## A target cohesive energy among crystals of space group P-4m2

Which of 8 crystals of space group P-4m2 has a cohesive energy of 3.225 eV/atom, within 0.050 eV/atom? To find out, we calculate the cohesive energy with AFQMC in the unnamed code with VASP 6.6.1, one candidate at a time. Before these calculations, the structures had been relaxed with another method, r2SCAN.

We do not need to calculate the mean atomic mass, because it is already known for all candidates, and the table lists it.

| candidate | mean atomic mass (u) |
|---|---|
| GaAgSe2 | 83.9 |
| MgZnO2 | 30.4 |
| ZnCdO2 | 52.4 |
| CaZnO2 | 34.4 |
| HgZnTe2 | 130.3 |
| In2AsP | 83.9 |
| InAlN2 | 42.5 |
| AlAgSe2 | 73.2 |

A useful guide here comes from earlier results for crystals of space group P-4m2. In these, a higher mean atomic mass is mostly found together with a lower cohesive energy, and we chose candidates accordingly. We start with ZnCdO2. Its cohesive energy is 3.396 eV/atom. The result is above the target. Following the rule of thumb, we turn to a higher mean atomic mass and try AlAgSe2 (73.2 u), which gives 3.639 eV/atom. With AlAgSe2, the value went the wrong way, contrary to what the rule of thumb suggests. Evidently the mean atomic mass alone does not decide the outcome. We carry on. We need to bring the value down, so the next crystal should have a higher mean atomic mass. We pick In2AsP (83.9 u) and get 3.243 eV/atom. With this result the crystal meets the requirement, and the search stops.